Here is how I searched the 10 crystals that contain magnesium for one with a Debye temperature of 456.13 K, to within 20.00 K. Each Debye temperature was calculated separately with MACE-MPA-0 in MACE 0.3.16. The table below lists the volume per atom of each candidate, taken from earlier calculations.

| candidate | volume per atom (Å³) |
|---|---|
| Mg2TiB6 (C2/m) | 9.08 |
| BaLi2MgAsPO8 (P3) | 12.03 |
| MgSnN2 (I-42d) | 14.41 |
| Mg4ZnHg3Te6Se2 (Cm) | 33.17 |
| Mg4TiSnO8 (F-43m) | 11.25 |
| Mg2CdSe2S (Cmc2_1) | 26.81 |
| MgZnAl4O8 (F-43m) | 9.73 |
| MgCd5Se3S3 (Pm) | 27.71 |
| Mg2AlInP2O10 (P2_1) | 13.70 |
| KMg9Co2 (P6/mmm) | 23.84 |

In earlier results for crystals that contain magnesium, the ones with a larger volume per atom mostly have a lower Debye temperature, so I picked candidates with that in mind. The search began with Mg2CdSe2S, at 236.47 K. That is too low, so next I took a crystal with a smaller volume per atom: KMg9Co2, whose volume per atom is 23.84 Å³. It gave 273.36 K. On a straight line through the previous two points the target falls at a volume per atom of about 9.13 Å³. Taking the nearest candidate left, Mg2TiB6 (9.08 Å³), gave 1066.96 K. Being too high, the result pointed to a crystal with a larger volume per atom. That was MgSnN2, at 14.41 Å³, with a result of 467.04 K. That matches 456.13 K, so this crystal is the one the search was after.